# Finding the biaxial strain in its plane that gives SnO (single layer) a chosen minimum direct gap

Our task is to find the biaxial strain in its plane at which SnO (single layer) has a minimum direct gap of 2.73 eV, within 0.04 eV. Calculations with LDA, run in FLEUR, will answer it. Before these calculations, the structures were relaxed with a different method, PBEsol. The choice is restricted to 0, +1, +2 and +4 %, since these are the only settings at which a run can be made.

Starting at 0 %, we find 3.14 eV. Starting at an end of the range gave a value that was too high. That leaves a single direction to search in, and the next choice is +2 %. It yields 2.74 eV. This result lies within the tolerance, which completes the search.